# Crystals that contain selenium: search for a given minimum direct gap

Goal: find among 14 crystals that contain selenium a crystal whose minimum direct gap is 0.26 eV, within 0.05 eV. Each candidate was calculated separately with PBE in FLEUR MaX-R8.1. The crystal structures had been relaxed with PBEsol before these calculations. The table below gives the known mean atomic mass of each candidate.

| candidate | structure | mean atomic mass (u) |
|---|---|---|
| Pb4Se3S | R-3m | 137 |
| Mg2ScSe3F | P-6m2 | 50 |
| ZrPbSeO2 | P4/mmm | 82 |
| Cd6SeS5 | P-4m2 | 76 |
| MgCdHgSe3 | P3m1 | 96 |
| Cs5NaSe3 | P-62m | 103 |
| Ba4GeTe4Se | R3m | 121 |
| CuSbSeO | R3m | 70 |
| Zn4Te3Se | P-4m2 | 90 |
| Zn4SeS3 | P3m1 | 55 |
| CdPbSeS | R3m | 108 |
| SrSe | rock salt | 83 |
| Zn2SeS | R3m | 60 |
| GePbTeSe | R3m | 122 |

For crystals that contain selenium, earlier results indicated that the minimum direct gap is mostly smaller where the mean atomic mass is higher. The choice was guided by this.

A first calculation for CuSbSeO gave 1.03 eV. This was too high, so a crystal with a higher mean atomic mass came next: Cs5NaSe3, whose mean atomic mass is 103 u. It gave 1.26 eV. Against the rule of thumb, Cs5NaSe3 took the result further from the target. The mean atomic mass alone did not decide it, and we continued. Since the result was too high, we chose Pb4Se3S, with a higher mean atomic mass (137 u). Its result was 0.27 eV. This crystal met 0.26 eV, which ended the search after three runs.